Aim: among 10 crystals that contain barium, find one with an elastic constant C12 of 156.5 GPa, within 3.0 GPa. Candidates are calculated one by one with LDA in SIESTA. Candidates and their mean nearest-neighbour distance from prior calculations:

| candidate | mean nearest-neighbour distance (Å) |
|---|---|
| BaSiO3 (cubic perovskite) | 2.0342 |
| BaPb2P2 (P-3m1) | 2.8663 |
| BaSrH4 (P4/mmm) | 2.5541 |
| K2BaS2 (P-3m1) | 3.0386 |
| BaSnO2 (P4mm) | 2.3259 |
| Ba2NaBrO6 (Fm-3m) | 2.0645 |
| BaSrNb2O6 (P4/mmm) | 2.1662 |
| Ba4Sb2O (I4/mmm) | 2.9520 |
| BaCl2 (fluorite) | 3.0978 |
| KBa2BrO6 (Fm-3m) | 2.0888 |

Among crystals that contain barium, those with a larger mean nearest-neighbour distance have mostly had a lower elastic constant C12 in earlier results. The choice follows this trend. For Ba4Sb2O, calculated first, the result is 26.0 GPa. Being below the target, this result points to a crystal with a smaller mean nearest-neighbour distance. BaSiO3, whose mean nearest-neighbour distance is 2.0342 Å, gives 156.2 GPa. This crystal meets the target within tolerance, found after two runs. End of search.